This section searches 10 sheets that contain tellurium for a minimum direct gap of 0.51 eV within 0.04 eV, calculating one candidate after another with PBEsol+D3(BJ) in SIESTA 5.4.2. The table lists the mean nearest-neighbour distance of each candidate as obtained in earlier calculations.

| candidate | form | mean nearest-neighbour distance (Å) |
|---|---|---|
| Ga2In2TeSe3 | single layer | 2.535 |
| In4TeSe2S | single layer | 2.633 |
| BiSbTe3 | 2 layers | 3.047 |
| HgPbTeSe | single layer | 2.797 |
| InTe | single layer | 2.796 |
| GaInTe2 | single layer | 2.677 |
| Bi2Te3 | 3 layers | 3.083 |
| BiSbTe2Se | 3 layers | 2.974 |
| Sb2As2Te5Se | single layer | 2.852 |
| Bi3SbTe6 | 2 layers | 3.048 |

Among sheets that contain tellurium, a larger mean nearest-neighbour distance has in earlier results mostly gone with a smaller minimum direct gap. The choice of candidates follows this rule.

Run 1: GaInTe2, 1.50 eV.

The result exceeds the target. The next candidate has a larger mean nearest-neighbour distance: BiSbTe3 (3.047 Å), giving 0.52 eV.

With this result the crystal matches the target of 0.51 eV within the tolerance, and the search stops.